Which of these 15 films that contain nitrogen comes to an ionisation energy of 6.266 eV within 0.100 eV? Candidates are taken one at a time, with PBEsol calculations in Quantum ESPRESSO. Earlier calculations give the following values of mean nearest-neighbour distance for the candidates.

<table>
<tr><th>candidate</th><th>crystal structure</th><th>film</th><th>mean nearest-neighbour distance (Å)</th></tr>
<tr><td>Sc4AlN5(110)</td><td>I4/m</td><td>9.8 Å</td><td>2.0862</td></tr>
<tr><td>Li2CN2(100)</td><td>I4/mmm</td><td>7.3 Å</td><td>1.5394</td></tr>
<tr><td>In2PN(11-20)</td><td>R3m</td><td>7.6 Å</td><td>2.2166</td></tr>
<tr><td>Sc3AlN4(11-20)</td><td>R-3m</td><td>7.8 Å</td><td>2.0671</td></tr>
<tr><td>GaAlN2(010)</td><td>Pmc2_1</td><td>5.4 Å</td><td>1.8344</td></tr>
<tr><td>ZnGeN2(100)</td><td>Pna2_1</td><td>5.5 Å</td><td>1.8025</td></tr>
<tr><td>Li2SnN2(10-11)</td><td>P-3m1</td><td>5.0 Å</td><td>2.0749</td></tr>
<tr><td>B2PN(11-20)</td><td>P3m1</td><td>4.3 Å</td><td>1.5957</td></tr>
<tr><td>Si3N4(0001)</td><td>P6_3/m</td><td>4.4 Å</td><td>1.6701</td></tr>
<tr><td>GaN(110)</td><td>zinc blende</td><td>15.9 Å</td><td>1.9224</td></tr>
<tr><td>Sc2InN3(100)</td><td>C2/m</td><td>6.8 Å</td><td>2.2259</td></tr>
<tr><td>AlGaAsN(11-20)</td><td>P3m1</td><td>7.1 Å</td><td>2.0030</td></tr>
<tr><td>Ga5In2N7(110)</td><td>–</td><td>11 Å, In at the surface</td><td>1.9572</td></tr>
<tr><td>BN(10-10)</td><td>wurtzite</td><td>6.6 Å</td><td>1.4183</td></tr>
<tr><td>Ge2SiN4(010)</td><td>P2_1/m</td><td>6.0 Å</td><td>1.7259</td></tr>
</table>

For films that contain nitrogen, earlier data show a lower ionisation energy mostly accompanying a larger mean nearest-neighbour distance. That trend informs which candidate comes next.

1. A first run on GaAlN2(010) returns an ionisation energy of 5.862 eV.
2. Since that is too low, Ge2SiN4(010) is run next for its smaller mean nearest-neighbour distance (1.7259 Å). It gives 6.264 eV.

That is the one. Two runs in all.